## The volume per atom of crystals with the cubic perovskite structure and the search for a wanted value

The target is a volume per atom of 22.22 Å³, with a tolerance of 0.50 Å³, and the candidates are 10 crystals with the cubic perovskite structure. Their volume per atom is calculated one by one with PBEsol in VASP 6.6.1.

The table below lists the candidates together with their mean atomic mass, which is already known.

```
candidate  mean atomic mass (u)
CsSnI3                      126
SrRuO3                       47
CaRuO3                       38
ScAlO3                       24
GaCoO3                       35
LaCuO3                       50
CsPbF3                       79
BaRuO3                       57
NaMgF3                       21
LuGaO3                       59
```

Among crystals with the cubic perovskite structure, earlier results show that those with a higher mean atomic mass mostly also have a larger volume per atom. This trend guided the choice of candidates. Starting with NaMgF3, the calculated volume per atom is 11.85 Å³. This is too low, so a crystal with a higher mean atomic mass is tried next: LaCuO3, whose mean atomic mass is 50 u. It gives 11.15 Å³. With LaCuO3, the result moved in the direction opposite to the one suggested by the mean atomic mass. The rule of thumb is thus only approximate, and the search proceeds. Since the result lies below the target, the next candidate should have a higher mean atomic mass. This is CsPbF3, with 79 u, and its calculation gives 22.25 Å³. Since this lies within the tolerance, the crystal in question is the one sought, and the search stops after three runs.